## Search for a specific change in volume per atom among point defects in crystals that contain rhenium

The question is which of 13 point defects in crystals that contain rhenium has a change in volume per atom of −0.48 %, within 0.10 %. The change in volume per atom was calculated for one candidate at a time, with PBE+D3(BJ) in VASP 6.6.1.

Earlier calculations provide the distance to the site's neighbours for every candidate, as shown in the following table.

```
candidate   crystal structure                      defect  mean distance to neighbours (Å)
TaReMo2S8                Imm2                    6.25% Sb                           2.7679
ReWSeS3                  P3m1                     16.7% P                           2.4337
Re2SeS3                    Pm   P-doped, cell of 24 atoms                           2.4832
ReMoTe2S2                P3m1  Bi-doped, cell of 24 atoms                           2.9112
ReMo3Se2S6                 Cm                    16.7% Cl                           2.7228
ReSeS                     P-1                      25% Cl                           2.6151
ReW3S8                   Pmm2                    12.5% Cl                           2.6912
HfReSe2S2               P-6m2  As-doped, cell of 24 atoms                           2.6085
ReSnS4                  P-6m2  Se-doped, cell of 24 atoms                           2.5784
ReMo3Se8                 Pmm2  Ti-doped, cell of 24 atoms                           2.5209
ReW2MoS8                 Pmm2  Ta-doped, cell of 24 atoms                           2.4366
ReMo3S8                  Pmm2  Ta-doped, cell of 24 atoms                           2.4343
ReMoTeS3                 P3m1                    16.7% Cl                           2.5783
```

The choice of the next candidate is guided by earlier results for point defects in crystals that contain rhenium, in which a larger distance to the site's neighbours mostly coincided with a larger change in volume per atom. For the first candidate, Se-doped ReSnS4, the change in volume per atom comes out as 0.78 %. The value is too high. Moving to a smaller distance to the site's neighbours, the next candidate was ReWSeS3 with 16.7% P, with 2.4337 Å, and it gave −0.53 %. This crystal is accordingly the one that was being looked for, and no further candidates need to be examined.